Which of 11 crystals of space group P4mm that contain palladium has a mean nearest-neighbour distance of 2.48 Å, within 0.01 Å? The mean nearest-neighbour distance is calculated for one candidate at a time with PBEsol in VASP 6.6.1.

The table gives the known mean atomic mass of all candidates.

```
candidate    mean atomic mass (u)
BaPd2CS                     78.85
BaPd2GeP                    90.75
Fe4Co2NiPd                  63.29
NiPd                        82.56
CoPd3Si2Ge2                 72.45
MgV3Cu3Pd                   59.27
PdPtIrSi3                   96.33
BaPd2SeC                    88.23
ZnCo3PdPt3                 116.73
MnFePdPt                   103.07
Ni3PdPt2Si6                 70.10
```

The choice of candidates is guided by a trend seen in earlier results for crystals of space group P4mm that contain palladium: where the mean atomic mass is higher, the mean nearest-neighbour distance is mostly larger as well. Starting with BaPd2CS, the calculated mean nearest-neighbour distance is 2.42 Å. The result lies below the target, which points to a higher mean atomic mass. The next candidate is BaPd2GeP, with 90.75 u, and it gives 2.69 Å. The straight line through the two latest results reaches the target at a mean atomic mass near 81.49 u, so NiPd, at 82.56 u the nearest remaining choice, is calculated next. It gives 2.52 Å. The search is concluded at this step. Given the rule that guided it and the values obtained, the mean atomic mass sought lies between 78.85 u and 82.56 u. Among the candidates that have not been tried, there is none in this range. For comparison, the closest result was that of NiPd, at 2.52 Å, after three runs in total.